We look among 10 crystals that contain selenium for one whose band gap equals 1.87 eV to within 0.07 eV. Each candidate in turn receives an HSE06 calculation in PySCF 2.15.1. We take the crystal structures from relaxations carried out beforehand with PBEsol. For every candidate the mean atomic mass is already known. The table gives it.

| candidate | mean atomic mass (u) |
|---|---|
| Cd4TeSe2S (Pmm2) | 95.9 |
| BaSe3 (P-42_1m) | 93.6 |
| ZnCdTeSe (P3m1) | 96.1 |
| BiSbTe2Se2 (C2/m) | 124.0 |
| CsRbSe (P4/nmm) | 99.1 |
| HgPbSe2 (P3m1) | 141.4 |
| Hg2TeSe (P-4m2) | 151.9 |
| Zn4TeSe2S (P-42m) | 72.4 |
| Hg2TeSe (P3m1) | 151.9 |
| VCu3Se2S2 (Cmm2) | 58.0 |

The choice of the next candidate follows a trend seen in earlier results for crystals that contain selenium: a higher mean atomic mass mostly comes with a smaller band gap.

1. The search starts with BiSbTe2Se2. Its band gap is 0.85 eV.
2. The value lies below the target. We therefore choose BaSe3, with a lower mean atomic mass of 93.6 u, and obtain 1.79 eV.
3. We are below the target and move to Zn4TeSe2S, whose mean atomic mass of 72.4 u is lower. This gives 1.85 eV.

The crystal therefore satisfies the condition, and the search stops here.